### MgSnTeS (P4/mmm): volume per atom as controlled by pressure

The question addressed here is what pressure gives MgSnTeS (P4/mmm) a volume per atom of 25.858 Å³, to within 0.050 Å³. Each step is a calculation with PET-OMat-S, carried out in UPET 0.3.1. The available settings are limited to 0, 0.5, 1, 1.5 and 2 GPa.

Starting at 0 GPa, the value obtained is 26.110 Å³.

The value so far is too high. Since pressure lowers the volume per atom, the next run used 0.5 GPa, which gave 25.850 Å³. That lies close enough to 25.858 Å³, and the search stops after two runs.